The question addressed here is which of 11 crystals that contain aluminium has a band gap of 3.1 eV, within 0.1 eV. The band gap is calculated with HSE06@PBE in GPAW, one candidate at a time. Prior to these calculations, all structures were relaxed with LDA.

For all candidates, the mean atomic mass is available beforehand. The values are as follows.

| candidate | mean atomic mass (u) |
|---|---|
| AlIn7As2P6 (Pm) | 72.90 |
| Al2GaInSe6 (R3) | 71.23 |
| AlN (Pa-3) | 20.49 |
| Al3GaSb4 (P-4m2) | 79.71 |
| LaLuAl2O6 (I-42m) | 46.38 |
| Al2GaAsP2 (P3m1) | 43.43 |
| AlAgTe2 (I-42d) | 97.51 |
| AlAgH2CO5 (Imma) | 22.89 |
| AlGa3Sb4 (Pmm2) | 90.40 |
| InAlSb2 (R3m) | 96.33 |
| TaAlGe2O6 (Fm-3m) | 44.92 |

The choice is guided by earlier results for crystals that contain aluminium, in which those with a higher mean atomic mass mostly have a smaller band gap.

The first crystal calculated is InAlSb2, with the result 1.3 eV.

With the value too low, AlIn7As2P6 is chosen next for its lower mean atomic mass of 72.90 u. Its result is 1.5 eV.

Since the value is too low, a candidate with a lower mean atomic mass follows, namely TaAlGe2O6 with 44.92 u. The calculation gives 3.2 eV.

TaAlGe2O6 meets the target with 3.2 eV, after three runs.